For AlGa2InAs4 (Pm), the strain along [100] under uniaxial stress giving a mean nearest-neighbour distance of 2.4692 Å (within 0.0008 Å) is determined by r2SCAN calculations in VASP 6.6.1. Results can be obtained for -1.5, -0.75, 0, +0.75 and +1.5 %, but not for intermediate or other settings.

The run at 0 % comes first and gives 2.4752 Å. The value so far is too high. Since stretching a crystal usually moves its atoms apart, the next setting is -1.5 %, which gives 2.4642 Å. A linear estimate from the last two runs gives about -0.82 %. The closest setting available is -0.75 %, which yields 2.4696 Å. The result is within tolerance, which ends the search after three runs.